# A crystal with a chosen Debye temperature, picked from crystals that contain magnesium

Question: which of 11 crystals that contain magnesium has a Debye temperature of 760.66 K, within 10.00 K? The Debye temperature is calculated with rigid-ion Morse in LAMMPS 22 Jul 2025, one candidate at a time.

For every candidate, the mean atomic mass is already known. It is listed below.

| candidate | structure | mean atomic mass (u) |
|---|---|---|
| MgZnSn2O6 | Pmc2_1 | 42.31 |
| SrMgO2 | P4/mmm | 35.98 |
| Mg2Zn2Ge3SnO12 | R3 | 35.40 |
| MgSc4ZnO8 | F-43m | 28.39 |
| MgZn5O6 | P3m1 | 37.27 |
| Mg3SiO5 | P4/nmm | 20.11 |
| MgCoO2 | R-3m | 28.81 |
| Mg3ZnO4 | Cmmm | 25.29 |
| MgZn2O3 | P3m1 | 33.84 |
| MgTi2CoO6 | R3 | 27.50 |
| Mg2Co3O5 | Imm2 | 30.54 |

For crystals that contain magnesium, earlier results indicate that the Debye temperature is mostly lower where the mean atomic mass is higher. The search uses this to decide which candidate to try. Run 1 is MgSc4ZnO8. Its Debye temperature comes out as 625.04 K. That is too low. So the next candidate has a lower mean atomic mass: Mg3ZnO4, with 25.29 u. It gives 754.31 K. That matches 760.66 K. Search done after two runs.